The aim is to find the pressure at which Nb2MoO8 (Cmm2) has a lattice parameter c of 3.95 Å, within 0.01 Å. Each run is a PET-OMat-S calculation in UPET 0.3.1. A run can be set up at 0, 2.5, 5 and 7.5 GPa, but not at any other setting.

The first run, at 0 GPa, gives 4.03 Å. The current result is too high, and pressure usually shortens the lattice parameters. The search therefore continues with 5 GPa, which gives 3.96 Å. This is within the tolerance, and the search ends after two runs.